# Finding the strain along [100] under uniaxial stress that gives Co2CuAg3Sn2 (Amm2) the wanted transverse strain

Calculations with PBEsol in the unnamed plane-wave code were used to determine the strain along [100] under uniaxial stress for which Co2CuAg3Sn2 (Amm2) reaches a transverse strain of -0.9 %, within 0.1 %. The available runs are restricted to -3, -1.5, +1.5 and +3 %, and intermediate settings were not computed.

The first run, at -1.5 %, gives 0.5 %.

The value so far is too high, and since a crystal that is stretched in one direction usually shrinks across it, the next run moved to +3 %, which gave -0.9 %. That is close enough to the target, -0.9 %, and the search stops here after two runs.